Which of 10 crystals of four elements has a band gap of 0.6 eV, within 0.1 eV? We calculated the band gap one candidate at a time with PBE in CP2K. Before the calculations, the structures were relaxed with a different method, PBEsol.

Below, each candidate is shown with its known mean atomic mass.

| candidate | structure | mean atomic mass (u) |
|---|---|---|
| LiAuAsCl | Pmmn | 78.6 |
| CsLiH2O2 | Pm | 29.0 |
| ZrTa3Si4C8 | I-4m2 | 52.7 |
| ScInPN | R3m | 51.2 |
| Nb2WMoO8 | Pmmm | 49.5 |
| Na2La2Ti3O10 | I4/mmm | 36.9 |
| BaScIr6Si4 | P6/mmm | 120.7 |
| Sr2Zn3As2O2 | I4/mmm | 61.5 |
| AlGaIn2Se6 | R3 | 80.0 |
| MnCdTeSe | Cm | 93.5 |

Among crystals of four elements, a higher mean atomic mass has mostly gone with a smaller band gap in earlier results, and this guides which candidate to try. For BaScIr6Si4, the first candidate, the band gap is 0.0 eV. The value is below the target, and the next candidate therefore has a lower mean atomic mass. For MnCdTeSe, with 93.5 u, the result is 0.6 eV. The target, 0.6 eV, is thus matched within the tolerance, and the search ends with this crystal after two runs.